Tuning Cu2O (Pn-3m) to a set minimum optical phonon frequency through the shear strain between [110] and [001]

Target: a minimum optical phonon frequency of 56.3 cm⁻¹ for Cu2O (Pn-3m), within 0.4 cm⁻¹. The shear strain between [110] and [001] is varied. Runs use PBEsol in VASP. Runs are available only at 0, +1.5, +3 and +4.5 %.

At 0 %, the first run gives 64.8 cm⁻¹. First run: extreme setting, value too high. Remaining settings lie on one side. Run at +1.5 % gives 61.1 cm⁻¹. By a straight line through the last two results, the target lies near +3.4 %. So the next run is at +3 %. It gives 58.8 cm⁻¹. The last two runs, joined by a straight line, point to about +4.6 %. The closest available setting is +4.5 %, which gives 56.4 cm⁻¹. That is close enough to 56.3 cm⁻¹. Search done after four runs.